Using PET-MAD-S 1.6 in UPET, I searched for the biaxial strain in the (0001) plane at which Si7SnC8 (P3m1) has a volume per atom of 11.318 Å³, within 0.050 Å³. The available runs are at -2.4, -1.2, 0, +1.2 and +2.4 %, and computing at any other setting was not possible.

The first run, at +2.4 %, gives 11.534 Å³.
The value so far is too high. Since stretching a crystal usually gives it more volume, the next setting to try is +1.2 %, which gave 11.296 Å³.
That is within tolerance of the target, so the search stops here.
To hit 11.318 Å³ exactly, interpolation between runs suggests about +1.31 %.